This search asks at which share of Sb replaced by As Al8In2Sb5P5 (Cm) reaches a mean nearest-neighbour distance of 2.4467 Å, within 0.0030 Å. CP2K 2026.2 with PBEsol supplies the values. Only the settings 0, 20, 60, 80 and 100 % are available for a run, and the search stays within them.

The first run, at 0 %, gives 2.4827 Å. The search starts at the end of the available range, but the value there is too high. As a result, every remaining candidate lies on one side, and 20 % comes next. It yields 2.4711 Å.

A linear estimate from the last two runs puts the target near 62 %. We run the nearest available setting, 60 %, and obtain 2.4486 Å. This lies within the tolerance, so the search stops after three runs.